Search among crystals of space group R32 that contain oxygen for a target band gap

The question was which of 13 crystals of space group R32 that contain oxygen came to a band gap of 5.1 eV, within 0.3 eV. Candidates were calculated one after the other with SCAN in VASP. Structures used here came from an earlier relaxation with r2SCAN. Listed below is the mean atomic mass of each candidate, known in advance.

\begin{tabular}{lr}
\hline
candidate & mean atomic mass (u) \\
\hline
MgHfAl2O6 & 35 \\
KBe2BCl2O3 & 21 \\
SrAl2B2O7 & 23 \\
LuYSc2O6 & 45 \\
LaYSc2O6 & 41 \\
MgZrAl2O6 & 27 \\
MgAl2SnO6 & 29 \\
KBe2BH2O3 & 13 \\
MgNbAl2O6 & 27 \\
KBe2BO3F2 & 17 \\
LaTi2BiO6 & 54 \\
YSc2TiO6 & 32 \\
SrTi2B2O7 & 26 \\
\hline
\end{tabular}

Among crystals of space group R32 that contain oxygen, a higher mean atomic mass had mostly gone with a smaller band gap in earlier results. The search was steered by this.

1. Run 1 was on KBe2BO3F2. The band gap came to 6.9 eV.
2. To bring the value down toward the target, a higher mean atomic mass was tried: MgZrAl2O6, at 27 u, which gave 4.4 eV.
3. A linear estimate gave a mean atomic mass of about 24 u for the target. Among the remaining crystals, SrAl2B2O7 (23 u) came nearest. It gave 5.2 eV.

The value fell within the tolerance, so the search ended with this crystal.